Finding the biaxial strain in the (10-10) plane that gives Zn2GeSnO6 (R3) a chosen band gap

Calculations with PBE in Quantum ESPRESSO 7.5 seek the biaxial strain in the (10-10) plane at which the band gap of Zn2GeSnO6 (R3) equals 1.37 eV, within 0.03 eV. Calculations are available only at -3, -1.5, 0, +1.5 and +3 %.

The first run is made at 0 %. The result is 1.24 eV. This lies below the target. To find the direction, a run at +1.5 % follows. It yields 1.04 eV. A linear estimate from the last two runs puts the target near −1.0 %. The closest setting is −1.5 %, which gives 1.36 eV. This is within the tolerance, and the search ended.